## Shear modulus across crystals that contain nitrogen: a targeted search

With PET-OMat-S in UPET, 13 crystals that contain nitrogen are calculated one at a time until a shear modulus within 4 GPa of 56 GPa is found.

For each candidate, the formation energy is already available from previous calculations, as follows.

| candidate | formation energy (eV/atom) |
|---|---|
| Hf3Nb3C2N4 (Cm) | -1.2308 |
| ScInN2 (Pm) | -0.8238 |
| TiVMoN3 (P3m1) | -1.0026 |
| Sc3Al2InN6 (Cm) | -1.2342 |
| HfMoN2 (P-6) | -1.0490 |
| Zr2Si3GeN8 (R-3m) | -0.7930 |
| VCrN2 (P6_3/mmc) | -0.9036 |
| Y3Sc4N7 (Cm) | -1.8327 |
| GaIn5N6 (P-6m2) | 0.1271 |
| MgZnGeSnN4 (P1) | -0.3071 |
| Al3In3P2N4 (Cm) | -0.4017 |
| Ti2Nb2CN3 (I4/mmm) | -1.2101 |
| InN (NiAs type) | 0.4067 |

Earlier work on crystals that contain nitrogen shows that a higher formation energy is mostly found together with a lower shear modulus, and this is used to direct the search.

Ti2Nb2CN3 is calculated first, giving a shear modulus of 153 GPa. Since the value lies above the target, MgZnGeSnN4 is chosen for its higher formation energy of -0.3071 eV/atom. Its result is 74 GPa. On a linear estimate the target corresponds to a formation energy of about -0.1014 eV/atom. Among those left, GaIn5N6 lies closest with 0.1271 eV/atom. Its result is 55 GPa. The crystal sought has thus been found, and the search is complete.